Screening crystals of four elements for a given effective hole mass

The effective hole mass of 11 crystals of four elements is calculated one candidate after another with PBEsol+D3(BJ) in SIESTA, until one is within 0.070 mₑ of 1.226 mₑ.

From earlier calculations, the band gap of each candidate is known. The values are given in the following table.

```
candidate    structure  band gap (eV)
Zn3HgSe2S2        Pmm2           0.86
Zn2HgSeS2           Cm           0.98
BaCdC2O6          R-3m           2.66
BaCaC2O6          R-3m           4.30
Al4Sb2AsP           Pm           0.53
NaMgHBr2          Pmmm           3.79
Mg3BeHg3Te7        R3m           0.56
MgAl2SiO6        P-3m1           1.51
Ca8Bi4SO          Cmmm           0.78
Cs2CuBiF6        Fm-3m           1.16
Mg2Hg2Se3S        Fmm2           0.91
```

Earlier results for crystals of four elements show that those with a larger band gap mostly have a larger effective hole mass. This was used to guide the choice.

The first calculation is for Cs2CuBiF6 and gives 1.042 mₑ.

The value is below the target, and MgAl2SiO6, with a larger band gap of 1.51 eV, is tried next. It gives 1.253 mₑ.

This is the crystal being searched for, and the search ends after two runs.